**Finding a crystal with the wanted band gap among crystals that contain silicon**

The aim is to find, among 10 crystals that contain silicon, one whose band gap is 0.888 eV to within 0.200 eV. Each candidate is calculated in turn with LDA, using VASP. All calculations start from structures relaxed with r2SCAN.

The following table gives the known mean atomic mass of each candidate.

```
candidate     structure  mean atomic mass (u)
HfTiSi2S8         I-4m2                 44.92
SiGe               C2/c                 50.36
ZrSi2O6            C222                 27.04
Si3Sn              C2/m                 50.74
CdSiPb         P6_3/mmc                115.90
TiPdSi2          P2_1/m                 52.61
W2Si3Ge            Amm2                 87.43
Ca2SiO4            Pnma                 24.61
La2Ag2Si3O10     I4/mmm                 43.40
Si3GeSn2           Imm2                 65.72
```

Past results for crystals that contain silicon point the way: a higher mean atomic mass has mostly come with a smaller band gap, and the choice follows from that. Our first calculation is for W2Si3Ge and gives 0.000 eV. That is too low, so a crystal with a lower mean atomic mass is next: Si3GeSn2, whose mean atomic mass is 65.72 u. It gives 0.000 eV. Too low a value calls for a lower mean atomic mass. The candidate Si3Sn, with 50.74 u, is calculated next and gives 0.237 eV. Below the target. La2Ag2Si3O10 has a lower mean atomic mass, 43.40 u, and gives 0.880 eV. This crystal meets the requirement, which finishes the search after four runs.